Which strain along [001] under uniaxial stress gives MgZn3O4 (Pm) a maximum zone-centre phonon frequency without LO shift of 542.0 cm⁻¹? The tolerance is 0.3 cm⁻¹. Runs with PBEsol in VASP settle this. Each run must use one of the settings -1.5, -0.75, 0, +0.75 and +1.5 %.

Run one is at −0.75 %. It gives 550.2 cm⁻¹. This is too high. One run does not show which way to go. A second run at 0 % gives 546.3 cm⁻¹. The last two runs define a straight line. It meets the target at about +0.83 %. At +0.75 %, the nearest setting, the value is 542.6 cm⁻¹. The trend is right but incomplete. The run at +1.5 %, further along, gives 541.2 cm⁻¹. Between +0.75 % and +1.5 % there is no further setting. Their results enclose the target of 542.0 cm⁻¹. Each misses the tolerance. The best available result is 542.6 cm⁻¹, from +0.75 %. Interpolating linearly gives about +1.07 % for the target.